Aim: find the share of Te replaced by S at which WMo3Te8 (Pmm2) has a mean nearest-neighbour distance of 2.453 Å, within 0.020 Å, using rev-vdW-DF2 in VASP 6.6.1. The only available settings are 0, 25, 75 and 100 %.

A first run at 0 % yields 2.732 Å.

Because the first run already sits at the end of the available range and its result is too high, the search continues on the one remaining side with 25 %, which yields 2.572 Å.

The last step went the right way but not far enough, so the next run goes further, to 75 %: 2.461 Å.

The target, 2.453 Å, is reached within tolerance, so the search ends here after three runs.